This search goes through 11 point defects in crystals that contain mercury to find one with a change in volume per atom of 1.7 %, within 0.2 %. The change in volume per atom is calculated with CHGNet 0.3.0 in the chgnet package, one candidate at a time. Before we start, let's look at the distance to the site's neighbours of each candidate, as found in earlier calculations.

<table>
<tr><th>candidate</th><th>crystal structure</th><th>defect</th><th>mean distance to neighbours (Å)</th></tr>
<tr><td>ZnHgTeS</td><td>R3m</td><td>25% As</td><td>2.4886</td></tr>
<tr><td>Cd3Hg2Te3Se2</td><td>R3m</td><td>Ag-doped, cell of 30 atoms</td><td>2.8190</td></tr>
<tr><td>CuAgHgSnS4</td><td>I-4</td><td>Mn-doped, cell of 64 atoms</td><td>2.4291</td></tr>
<tr><td>CdHgS2</td><td>Cm</td><td>25% Mn, +0.8% biaxial strain in the (10-10) plane</td><td>2.4204</td></tr>
<tr><td>SrHg2Si2</td><td>Imm2</td><td>25% Al, −1.2% biaxial strain in the (001) plane</td><td>2.6175</td></tr>
<tr><td>Mg3HgSe2S2</td><td>P3m1</td><td>25% As</td><td>2.6223</td></tr>
<tr><td>ZnHgSeS</td><td>Pmm2</td><td>25% Cl, +3% biaxial strain in the (001) plane</td><td>2.8214</td></tr>
<tr><td>Zn3HgS4</td><td>P3m1</td><td>6.25% Br, +0.75% biaxial strain in the (0001) plane</td><td>2.8328</td></tr>
<tr><td>Zn2HgSeS2</td><td>P3m1</td><td>Au-doped, cell of 36 atoms</td><td>2.5517</td></tr>
<tr><td>HgCdTe2</td><td>P3m1</td><td>25% Al</td><td>2.6427</td></tr>
<tr><td>MgCdHg3S5</td><td>Imm2</td><td>16.7% Ag</td><td>2.5432</td></tr>
</table>

Earlier results for point defects in crystals that contain mercury show that those with a larger distance to the site's neighbours mostly have a larger change in volume per atom. We can use this to guide the choice.

To start, we calculate HgCdTe2 with 25% Al and obtain −1.4 %. This is too low, so a crystal with a larger distance to the site's neighbours is taken next: Zn3HgS4 with 6.25% Br, with 2.8328 Å. It gives 2.2 %. Using a straight line through the two latest results, the estimate is a distance to the site's neighbours of about 2.8064 Å. Of the candidates left, Ag-doped Cd3Hg2Te3Se2 (2.8190 Å) is closest, and its result is −0.5 %. Because the result is too low, we choose ZnHgSeS with 25% Cl, whose distance to the site's neighbours of 2.8214 Å is larger. Its result is 1.9 %. Here we have found the crystal we wanted, after four runs.